Cr2GaC (P6_3/mmc): adjusting strain along [1-100] under uniaxial stress to reach a given density of states near the Fermi level

I ask at which strain along [1-100] under uniaxial stress the density of states near the Fermi level of Cr2GaC (P6_3/mmc) reaches 0.89 states/eV per atom, within 0.01 states/eV per atom, and answer it with PW91 calculations in VASP 6.6.1. Before these calculations I relaxed the crystal structures with a different method, PBEsol. I can only run calculations at the following settings: -3, -1.5, 0, +1.5 and +3 %.

The first run, at -3 %, gives 0.78 states/eV per atom. The first run used a setting at one end of the available range, and its result was too low. Only the settings on one side of it are left, so I run 0 % next. It gives 0.82 states/eV per atom. The change was in the right direction but too small, so I take +1.5 % next and obtain 0.85 states/eV per atom. Drawing a straight line through the two latest results, I expect the target at roughly +3.5 %. The nearest setting I can use is +3 %. It gives 0.89 states/eV per atom. The result falls inside the tolerance, and I stop the search at this point.